We calculate the minimum direct gap of 12 crystals of space group C2/m that contain oxygen one after the other with WC in FLEUR, until a value lies within 0.1 eV of 3.7 eV. All calculations used structures relaxed beforehand with PBEsol.

The following table gives the known mean atomic mass of every candidate.

```
candidate   mean atomic mass (u)
K2MgHfO4                    43.1
Zr2HfTiO8                   44.7
AlGa2Ag3O6                  48.8
ScGaCu2O4                   38.2
Si3GeO8                     23.7
Sr2BiSbO6                   60.2
HfTiSn2O8                   49.3
ScInCu2O4                   43.9
Ba2TaBiO6                   76.1
AlGa2Au3O6                  71.1
HfSi3O8                     32.6
ZrSi3O8                     25.3
```

For crystals of space group C2/m that contain oxygen, earlier results indicate that the minimum direct gap is mostly smaller where the mean atomic mass is higher. The choice of candidates follows this trend.

We start with AlGa2Au3O6: 0.5 eV.

Too low. Next is ZrSi3O8, whose mean atomic mass is lower at 25.3 u. Result: 3.0 eV.

Since the value is below the target, the next candidate has a lower mean atomic mass: Si3GeO8 at 23.7 u, giving 3.7 eV.

This value matches the target of 3.7 eV within the tolerance, so the search ends with this crystal.